## A target minimum direct gap among crystals of three elements

This section searches 11 crystals of three elements for a minimum direct gap of 1.992 eV, with a tolerance of 0.200 eV. Each candidate is calculated in turn with optB88-vdW using SIESTA. All calculations start from structures relaxed beforehand with r2SCAN. The mean atomic mass of each candidate is already known and is listed below.

| candidate | structure | mean atomic mass (u) |
|---|---|---|
| HfGe3O8 | P-42m | 43.7 |
| MgZrO3 | P4mm | 32.7 |
| HfSnO3 | cubic perovskite | 69.0 |
| MgTiO3 | P4mm | 24.0 |
| GaSb4As5 | Cm | 93.1 |
| MgTi2O5 | Cmcm | 25.0 |
| GaSbO4 | C2/m | 42.6 |
| Rb2SiF6 | Fm-3m | 34.8 |
| Cd2TeS | Cm | 96.1 |
| AgTcO4 | I4_1/a | 44.8 |
| YClO | P4/nmm | 46.8 |

Within crystals of three elements, earlier results link a higher mean atomic mass to a smaller value of minimum direct gap in most cases. The candidates are chosen accordingly.

First, MgTi2O5 is calculated, giving a minimum direct gap of 2.879 eV. To bring the value down, the next candidate is Rb2SiF6, with a higher mean atomic mass of 34.8 u. Its result is 7.330 eV. The value for Rb2SiF6 departs from the expected trend and moves away from the target. This shows that the mean atomic mass is not the sole influence. The search continues. Because the result is too high, Cd2TeS is calculated next. Its mean atomic mass of 96.1 u is higher, and it yields 0.171 eV. To raise the value, the next candidate is HfSnO3, with a lower mean atomic mass of 69.0 u. Its result is 1.866 eV. This crystal fulfils the condition, which concludes the search.